## The share of Ni replaced by Pt at which Ni8Si7Ge (Pm) reaches a target formation energy

The question here is which share of Ni replaced by Pt sets the formation energy of Ni8Si7Ge (Pm) to -0.52 eV/atom, within 0.01 eV/atom, and we answer it with PBE calculations in CP2K. Calculations are possible at 0, 37.5, 62.5, 87.5 and 100 % and at no intermediate or further settings.

We start at 0 % and obtain -0.44 eV/atom. A first result above the target at the outermost setting leaves only one direction open. The search therefore turns to 62.5 % and finds -0.57 eV/atom. The last two runs, joined by a straight line, point to about 38 %. At 37.5 %, the nearest available setting, the result is -0.51 eV/atom. This is close enough to the target of -0.52 eV/atom, which ends the search after three runs.